Determination of the biaxial strain in the (001) plane at which InP (zinc blende) attains a specified maximum zone-centre phonon frequency without LO shift

The aim is a maximum zone-centre phonon frequency without LO shift of 283.04 cm⁻¹ (tolerance 0.60 cm⁻¹) for InP (zinc blende), to be reached by adjusting the biaxial strain in the (001) plane. All runs are carried out with UPET at the PET-OMat-S level. Only the settings -1, 0, +1 and +2 % can be used for runs.

The initial run is carried out at -1 % and gives 288.90 cm⁻¹.

At the outermost setting used in the first run, the value came out too high, which leaves only the settings on one side. Of these, 0 % is taken next and gives 283.42 cm⁻¹.

The tolerance is met, and no further runs are needed. In all, two runs were made.